# Finding among crystals of two elements a crystal with a given mean nearest-neighbour distance

The target is a mean nearest-neighbour distance of 2.3764 Å, within 0.0200 Å, and the candidates are 11 crystals of two elements. Calculations with WC in GPAW 26.7.0 are run for one candidate after another.

The following table gives the mean atomic mass of every candidate, which is known in advance.

| candidate | mean atomic mass (u) |
|---|---|
| LuBi (rock salt) | 192 |
| TlF (CsCl type) | 112 |
| Hg2C (antifluorite) | 138 |
| MgSe2 (R-3m) | 61 |
| Ag3Sn (Fm-3m) | 111 |
| AgAu3 (Cu3Au type) | 175 |
| Re3Si (Pm-3n) | 147 |
| AlGa (Cmcm) | 48 |
| VN (rock salt) | 32 |
| TiGa (P4/mmm) | 59 |
| YIr2 (cubic Laves) | 158 |

Among crystals of two elements, a higher mean atomic mass has mostly gone with a larger mean nearest-neighbour distance in earlier results. This trend guides the choice of candidates. For the first candidate, TiGa, the calculation gives 2.7786 Å. Since the value is too high, a candidate with a lower mean atomic mass is chosen next. This is VN, whose mean atomic mass is 32 u, and its result is 2.0465 Å. The last two results, joined by a straight line, meet the target at a mean atomic mass of about 44 u. Of the remaining crystals, AlGa (48 u) is closest. It gives 2.7270 Å. At this point the workflow stops. The rule used to choose candidates, together with the results gathered, places the wanted mean atomic mass between 32 u and 48 u. None of the candidates not yet computed has a value in that interval, so no further run is started. The nearest result was that of VN, 2.0465 Å.